# The density of states near the Fermi level of crystals that contain cobalt and the choice of a candidate

The search is for a crystal among 15 crystals that contain cobalt whose density of states near the Fermi level is 0.718 states/eV per atom, within 0.020 states/eV per atom. Candidates are calculated one at a time with PBE in CP2K 2026.2. From earlier calculations, the mean nearest-neighbour distances of the candidates are as follows.

| candidate | mean nearest-neighbour distance (Å) |
|---|---|
| CoPtSiGe (Pmn2_1) | 2.38 |
| CoRuWMo (Pmmm) | 2.69 |
| Al5Co (P2/m) | 2.61 |
| Ta2CoCuSn2 (P3m1) | 2.64 |
| CoPtSiGe (Pmc2_1) | 2.33 |
| CoNi2Sn6 (I4/mmm) | 2.73 |
| CoNiRuSi6 (P3m1) | 2.34 |
| Co2NiSi6 (P-3m1) | 2.30 |
| CoRu2Si6 (Immm) | 2.32 |
| Al5CoCu (Cm) | 2.55 |
| HfCo2PdSi4 (Pm) | 2.38 |
| Co2PtGe6 (Immm) | 2.49 |
| Co2PdSi6 (P-3m1) | 2.31 |
| NbGaCo2 (P4/mmm) | 2.55 |
| CoNiSi4 (R-3m) | 2.31 |

Previous results for crystals that contain cobalt show mean nearest-neighbour distance and density of states near the Fermi level rising mostly together, those with a larger mean nearest-neighbour distance having a higher density of states near the Fermi level. This guides the selection.

The search starts with Co2PdSi6, which gives 0.248 states/eV per atom. The value falls short of the target, so the search moves to a larger mean nearest-neighbour distance, taking Ta2CoCuSn2 (2.64 Å). Its result is 0.717 states/eV per atom. The value matches 0.718 states/eV per atom within the tolerance, so this is the crystal sought.